# Picking a crystal from crystals of space group Immm by its formation energy

Among 12 crystals of space group Immm, I wanted one with a formation energy of −0.43 eV/atom, to within 0.09 eV/atom. The formation energy was calculated with MACE-MPA-0 in MACE 0.3.16 for one candidate at a time. For each candidate, the mean nearest-neighbour distance from earlier calculations is as follows.

```
candidate,mean nearest-neighbour distance (Å)
Ti2NbN3,2.11
Mn2Ru3,2.62
Y3In2N5,2.38
Sc2TaN3O,1.95
Nb2MoN3,2.17
TaNb2Al9,2.67
Sn3SeS2,2.94
Sc2AlN3,2.13
Hf3CN2,2.27
Zr2GeO6,2.11
Mg3SeS2,2.62
ZrHf3O8,2.10
```

I chose the next candidate using a trend from earlier results for crystals of space group Immm: where the mean nearest-neighbour distance is larger, the formation energy is mostly higher as well.

The first candidate is Mg3SeS2, and its formation energy comes out as −1.36 eV/atom. Below the target, so I went to a larger mean nearest-neighbour distance. Sn3SeS2 (2.94 Å) gives −0.41 eV/atom. This is the crystal I was looking for, so the search ends here.